I want the pressure at which Ta2SiGe (Pmmm) has a volume per atom of 16.21 Å³, to within 0.02 Å³. To find it, I run MACE-MPA-0 calculations in MACE 0.3.16. Only the following settings can be computed: 0, 1.5, 3 and 6 GPa.

My first calculation is at 0 GPa, and the result is 16.34 Å³. The result is too high. I know that pressure lowers the volume per atom, so the next setting is 3 GPa. It gives 16.11 Å³. From the last two points, a straight line gives roughly 1.7 GPa. The closest setting I can use is 1.5 GPa, and it gives 16.22 Å³. I am now within the tolerance of the target and stop after three runs.